Among 11 crystals that contain bismuth, one with a density of states near the Fermi level of 0.13 states/eV per atom, within 0.02 states/eV per atom, was searched for by calculating candidates one by one with SCAN in VASP 6.6.1.

Below, the candidates are listed together with their mean nearest-neighbour distance, taken from earlier calculations.

```
candidate              mean nearest-neighbour distance (Å)
Th2BiN2 (I4/mmm)                                      2.61
InNiBi (half-Heusler)                                 2.75
BiTe (rock salt)                                      3.21
AlGaBi2 (P3m1)                                        2.75
SiPbBi2 (R3m)                                         2.85
AlTlBi2 (P4/mmm)                                      3.37
Ca6SiBiN2 (Fm-3m)                                     2.62
InTlBi2 (P4/mmm)                                      3.38
In2Bi (antifluorite)                                  3.21
Ba2NbBiO6 (P4/mmm)                                    2.27
TlAuBi2 (P4/mmm)                                      3.35
```

Earlier results for crystals that contain bismuth show that those with a larger mean nearest-neighbour distance mostly have a higher density of states near the Fermi level, and this trend guided the choice of candidates. Starting with In2Bi, we obtain a density of states near the Fermi level of 0.72 states/eV per atom. Next, Ba2NbBiO6 was chosen for its smaller mean nearest-neighbour distance of 2.27 Å, since the previous value was too high. It yields 0.12 states/eV per atom. The search among crystals stopped here, with the sought crystal identified after two runs.